The question here is at which biaxial strain in the (001) plane the density of states near the Fermi level of NbAlRu6 (P4/mmm) reaches 1.353 states/eV per atom, within 0.006 states/eV per atom. We answer it with r2SCAN calculations in VASP 6.6.1. The available settings are limited to 0, +1.2, +2.4 and +3.6 %.

The first run, at 0 %, gives 1.240 states/eV per atom. The first run already used a setting at one end of the range, and its result came out too low. That leaves only the settings on one side, so the next run uses +1.2 %, which gives 1.275 states/eV per atom.

The last two runs, joined by a straight line, put the target at roughly +3.9 %. At +3.6 %, the closest setting to that, the result is 1.351 states/eV per atom. The result is close enough to the target, so we are done after three runs.